Among 9 crystals with the rock-salt structure, a crystal with a shear modulus of 28.4 GPa within 6.0 GPa is sought. The shear modulus is calculated for one candidate at a time, with PET-OMat-S+D3(BJ) in UPET.

The table below lists the volume per atom of each candidate, taken from earlier calculations.

| candidate | volume per atom (Å³) |
|---|---|
| MgO | 9.3 |
| BaO | 21.6 |
| BaTe | 42.8 |
| MgSe | 20.0 |
| CsF | 27.7 |
| AlN | 8.2 |
| ScN | 11.2 |
| BaS | 32.6 |
| BaSe | 36.1 |

A trend is known from earlier results for crystals with the rock-salt structure: a larger volume per atom mostly goes with a lower shear modulus. It is applied here to guide the choice.

A value of 17.0 GPa is calculated for the first candidate, BaTe. With the result too low, BaS is calculated next, as its volume per atom of 32.6 Å³ is smaller. The value obtained is 25.1 GPa. The target of 28.4 GPa is met, so this is the crystal that was looked for.